Which of the crystals that contain rhodium reaches the wanted Grüneisen parameter

Task: among 13 crystals that contain rhodium, find one whose Grüneisen parameter is 2.07, within 0.06. The Grüneisen parameter comes from PET-OMAD-S calculations in UPET 0.3.1, done one at a time.

Known values of the bulk modulus, from earlier calculations, are listed for each candidate below.

```
candidate           bulk modulus (GPa)
ScRh3 (Cu3Au type)                 190
Li2AlRh (F-43m)                     85
RhTe (NiAs type)                   135
GaRh (CsCl type)                   188
NbRh (P4/mmm)                      218
Al2RhIr (P4/mmm)                   210
BaRh2P2 (I4/mmm)                    87
TaRh (P4/mmm)                      235
YRh3B (Pm-3m)                      187
NaLi2Rh3O6 (C2/m)                  125
Sc2AgRh (P4/mmm)                   114
Li2InRh (F-43m)                     79
CuRh (P4/mmm)                      219
```

For crystals that contain rhodium, earlier results show that the Grüneisen parameter is mostly larger where the bulk modulus is higher. This helps in choosing which candidate to try. The search starts with Sc2AgRh, which gives 1.94. Too low. The search moves to a higher bulk modulus and takes NaLi2Rh3O6 (125 GPa). Its result is 2.05. This is the crystal the search was aiming for.